This entry seeks the share of Ga replaced by In at which Al2Ga3N5 (Cm) has a formation energy of -0.70 eV/atom. A deviation of 0.02 eV/atom is accepted. The runs use PBEsol in VASP 6.6.1. Runs are available only at the following settings: 0, 33.3, 66.7 and 100 %.

Run one is at 0 %. It gives -0.97 eV/atom. The first setting tried was the outermost one available. The value it produced was too low. Only one direction is left open. The next run uses 33.3 % and returns -0.82 eV/atom. The last two runs define a straight line. It meets the target at about 60 %. At 66.7 %, the nearest setting, the value is -0.69 eV/atom. This lies within the tolerance, and the search ends.

Every run is listed in the table that follows. The rows keep the order in which the runs were made.

| share replaced (%) | formation energy (eV/atom) |
|---|---|
| 0 | -0.97 |
| 33.3 | -0.82 |
| 66.7 | -0.69 |